# Picking, from crystals that contain copper, a crystal with a chosen mean nearest-neighbour distance

We are given 12 crystals that contain copper and need one with a mean nearest-neighbour distance of 2.5811 Å, to within 0.0200 Å. Candidates are calculated one by one using WC in SIESTA.

The mean atomic mass of each candidate is already known and listed below.

| candidate | mean atomic mass (u) |
|---|---|
| LuCuS2 (P3m1) | 75.7 |
| Cu5Pt (C2/m) | 85.5 |
| NiCuRu2 (Pmmm) | 81.1 |
| NaCu3Ru2S6 (C2/m) | 50.7 |
| TaCu3S4 (P-43m) | 62.5 |
| CuPt (R-3m) | 129.3 |
| Ni2CuSn (F-43m) | 74.9 |
| Na2CuCl3 (P-3m1) | 36.0 |
| SrCuO2 (Cmcm) | 45.8 |
| ScAlCu2O4 (P-3m1) | 32.9 |
| GaCuSeO (R3m) | 57.1 |
| GaCuTe2 (I-42d) | 97.1 |

Here we rely on earlier results for crystals that contain copper, in which a higher mean atomic mass mostly goes together with a larger mean nearest-neighbour distance. We begin with NaCu3Ru2S6 and obtain 2.2262 Å. As the value falls short of the target, the next candidate should have a higher mean atomic mass. This is Cu5Pt, at 85.5 u, which gives 2.5086 Å. Next, a linear estimate gives a mean atomic mass of about 94.4 u, and GaCuTe2, with 97.1 u, is the closest candidate left. It gives 2.5937 Å. Here we have found the crystal in question, and no further run is needed.